Calculations with PBEsol in GPAW are used to find out at which pressure the lattice parameter b of NbW (Cmmm) equals 4.4879 Å, to within 0.0030 Å. No run can be made at settings other than 0, 3, 6, 9 and 12 GPa.

The starting point is 0 GPa, and the result there is 4.5058 Å. So far the value is too high. It is known that pressure usually shortens the lattice parameters, and this points to 6 GPa as the next setting. The run there returns 4.4726 Å. The last two results define a straight line that reaches the target at about 3.2 GPa. Since the closest setting available is 3 GPa, the next run uses it and gives 4.4891 Å. That is close enough to the target of 4.4879 Å, and the search stops after three runs.